Which of 11 crystals of space group P31m that contain nitrogen has a longitudinal speed of sound of 9.5 km/s within 0.2 km/s is determined by PBEsol calculations in VASP, one candidate at a time.

Each candidate's mean atomic mass is already available, as listed below.

```
candidate,mean atomic mass (u)
Al6PN5,22
Sc2AlIn3N6,45
BaSr5H3N3,52
Al2InSi3C3N3,28
In6As5N,90
Al6As5N,46
Y3Al2InN6,43
AlGa2B3N6,24
Sc5AlN6,28
AlGa3In2N6,46
Al5GaP2N4,27
```

Earlier results for crystals of space group P31m that contain nitrogen show that those with a higher mean atomic mass mostly have a lower longitudinal speed of sound, which guides the choice.

The longitudinal speed of sound of In6As5N, the first candidate, comes out as 4.1 km/s. Too low, so we move to a lower mean atomic mass: Y3Al2InN6, with 43 u, gives 6.3 km/s. The result is too low. Next is Al6PN5, whose mean atomic mass is lower (22 u), giving 9.8 km/s. Linear estimation from the last two results suggests a mean atomic mass near 24 u. Among the remaining crystals, AlGa2B3N6 with 24 u is closest and gives 9.7 km/s. This crystal satisfies the target within tolerance and is the one sought.